Using VASP 6.6.1 at the PBEsol level, we searched for the strain along [0001] under uniaxial stress giving HfN (NiAs type) a mean nearest-neighbour distance of 2.261 Å, within 0.001 Å. Calculations can only be run at the following settings: 0, +1.2, +2.4 and +3.6 %.

Starting at 0 %, we obtain 2.248 Å. So far the result is too low, and stretching a crystal usually moves its atoms apart. That points to +2.4 %, which gives 2.261 Å. This is close enough to 2.261 Å, and the search ends after two runs.